The question here is which share of K replaced by Rb brings the transverse speed of sound of KCl (rock salt) to 2.03 km/s within 0.02 km/s. It is answered with PET-OMAD-S calculations in UPET. At settings other than 0, 25, 50, 75 and 100 %, no runs could be done.

A first run at 75 % results in 1.81 km/s. The value is too low. Since a single run does not show the direction, a second run follows at 100 %, giving 1.71 km/s. A linear estimate from the last two runs puts the target at about 20 %, so the next run is at 25 %, the nearest setting available. It gives 2.04 km/s. With 2.04 km/s at 25 %, the target is met after three runs.